The aim was to find the pressure at which the maximum zone-centre phonon frequency without LO shift of SiO2 (Pa-3) reached 1113 cm⁻¹ within 1 cm⁻¹. This was determined from BKS calculations in LAMMPS. The grid of settings comprised 0, 1.5, 3 and 6 GPa only.

The search began at 0 GPa, where the value was 1106 cm⁻¹. The starting run was made at the end of the available range, and its value was too low. Only settings on one side were left, and 1.5 GPa was tried next. It gave 1110 cm⁻¹. A straight line through the last two runs reached the target at about 2.6 GPa. The nearest available setting was 3 GPa, which gave 1113 cm⁻¹. The result met the target of 1113 cm⁻¹ within the tolerance, so no further runs were made.